This section records a search for the pressure that brings the mean nearest-neighbour distance of Ti5Te4 (I4/m) to 2.7495 Å, with a tolerance of 0.0006 Å. All runs use LDA in SIESTA. Calculations are available only at the following settings: 0, 0.5, 1 and 1.5 GPa.

The first run, at 0 GPa, gives 2.7620 Å. It is known that pressure usually brings the atoms closer together. With the current value too high, the next run therefore uses 0.5 GPa and returns 2.7589 Å. This is closer, but not yet close enough, so 1.5 GPa is tried next, further in the same direction. It gives 2.7495 Å. This is within the tolerance, and the search ends after three runs.